To establish the biaxial strain in the (0001) plane at which the mean nearest-neighbour distance of Zr2Hf3Se10 (P-3m1) equaled 2.672 Å to within 0.001 Å, a series of PBE+D3(BJ) calculations was run in the unnamed code. Only the settings -0.5, 0, +0.5 and +1 % were available for the calculations.

The search began at +0.5 %, which gave 2.680 Å. It is known that stretching a crystal usually moves its atoms apart. As the current value was too high, -0.5 % was tried next and yielded 2.672 Å. This met the target of 2.672 Å within the tolerance, completing the search after two runs.